Picking a crystal by shear modulus from crystals of space group Pm-3n

Target: a shear modulus of 88.74 GPa (tolerance 4.00 GPa) among 13 crystals of space group Pm-3n. I run PET-OMat-S in UPET 0.3.1 on one candidate after another.

From earlier calculations I already have the volume per atom of each candidate:

| candidate | volume per atom (Å³) |
|---|---|
| V3Cu | 13.01 |
| Cr3Si | 11.50 |
| CoMo3 | 14.49 |
| Nb3Al | 17.71 |
| Nb3Ir | 17.33 |
| Mn3Ge | 11.72 |
| Hf3Ge | 20.11 |
| TiGe3 | 17.15 |
| Nb3Bi | 19.65 |
| Ti3Cu | 15.55 |
| TiMo3 | 16.03 |
| Mo3Si | 14.74 |
| LiTa3 | 17.20 |

Among crystals of space group Pm-3n, a larger volume per atom has mostly gone with a lower shear modulus in earlier results, so I let the volume per atom guide my choice. The first crystal I calculate is TiGe3, with a shear modulus of 14.08 GPa. Below target, so I go to Mn3Ge, with a smaller volume per atom of 11.72 Å³, and get 86.08 GPa. This crystal meets the target of 88.74 GPa, and the search is over.